### Search among crystals that contain titanium for a given Young's modulus

Which of 10 crystals that contain titanium has a Young's modulus of 305.2 GPa, within 10.0 GPa? Runs with PET-MAD-S 1.6 in UPET 0.3.1 test one candidate at a time.

Earlier calculations give the mean nearest-neighbour distance of each candidate. The table lists them.

```
candidate           mean nearest-neighbour distance (Å)
HfTiGe2 (Amm2)                                   2.6429
Ti6AuIr (Pm-3)                                   2.5599
Ti2Ta (P3m1)                                     2.7234
Hf2Ti2CN3 (Cm)                                   2.1808
Zr2HfTiSi4 (Pm)                                  2.5521
Hf3TiMo2N6 (P-62m)                               2.1821
Ti2Ta2Si3Ge (Pmmm)                               2.5788
TiVGe4 (F222)                                    2.5855
Ti2NbVSi8 (C222)                                 2.5040
ZrHf6TiC2N6 (Pm)                                 2.2438
```

Among crystals that contain titanium, a larger mean nearest-neighbour distance mostly goes with a lower Young's modulus, according to earlier results. We use this to choose the next candidate.

Start with Ti6AuIr. The run gives 133.0 GPa. The result is too low. Next is a crystal with a smaller mean nearest-neighbour distance: Hf3TiMo2N6, with 2.1821 Å. It gives 444.1 GPa. Too high. So the next candidate has a larger mean nearest-neighbour distance. This is Ti2NbVSi8, at 2.5040 Å. Result: 298.5 GPa. This crystal meets the target. The search is complete.